Here is a search problem. Which of these 16 crystals that contain sulfur has an effective hole mass of 1.868 mₑ to within 0.060 mₑ? We answer it with the unnamed plane-wave code at the r2SCAN+D3(BJ) level, one candidate after another. The table below lists the band gap of each candidate, known from earlier calculations.

| candidate | structure | band gap (eV) |
|---|---|---|
| Al2CuAgS4 | I-42m | 1.89 |
| ZrHf4Se8S2 | P3m1 | 0.61 |
| Si3GeS8 | I-42m | 1.61 |
| GeS2 | Ibam | 2.22 |
| Ga4TeSe2S | Cm | 1.28 |
| Si4Se7S | P3m1 | 0.75 |
| Mg2AlAgS4 | I-42m | 3.01 |
| Pt3SnS8 | P-3m1 | 1.04 |
| H3C3S | P2_1/c | 1.55 |
| Nb2SeS3Br4 | Cm | 1.43 |
| CeSO | half-Heusler | 1.32 |
| H3C4S2NO | P-1 | 1.30 |
| PtSnS4 | P2/m | 1.22 |
| Ga2SeS | Cm | 1.71 |
| LiIn2AgS4 | I-4 | 1.78 |
| Zn3Hg3Te2Se3S | P31m | 0.41 |

To choose the next candidate, we use a trend from earlier results for crystals that contain sulfur: where the band gap is larger, the effective hole mass is mostly larger too. The first candidate is ZrHf4Se8S2. Its effective hole mass comes out as 0.295 mₑ. This is too low, so a crystal with a larger band gap is chosen next: GeS2, with a band gap of 2.22 eV. It gives 1.867 mₑ. That matches the target of 1.868 mₑ, so the search ends with this crystal.